Using GPAW and HSE06@PBE, we sought the pressure at which the minimum direct gap of ZrO2 (P2_1/c) comes to 5.722 eV, with a tolerance of 0.030 eV. Relaxation of the structures was done earlier with PBEsol. The calculations are limited to 0, 3, 6 and 12 GPa.

Starting at 0 GPa, we obtain 5.631 eV. Since the first run was already at an end of the range and came out too low, all remaining settings lie on one side. 6 GPa is next and gives 5.948 eV. From a straight line through the last two runs, the estimate is 1.7 GPa. The run at 3 GPa, nearest to it, gives 5.726 eV. That is within tolerance, so no further run is needed. The search took three runs.